Calculations with PBEsol in the unnamed plane-wave code determine at which biaxial strain in the (001) plane the volume per atom of Ta3V (P2/m) reaches 16.497 Å³, to within 0.020 Å³. Only the settings -1.6, -0.8, 0, +0.8 and +1.6 % can be computed.

Run one, at 0 %: 16.613 Å³. So far the result is too high. Because stretching a crystal usually gives it more volume, the search moves to -1.6 %. The result there is 16.383 Å³. A straight line through the two latest results meets the target near -0.81 %, so the next run uses -0.8 % and gives 16.500 Å³. The value falls within the tolerance, and no further runs are needed.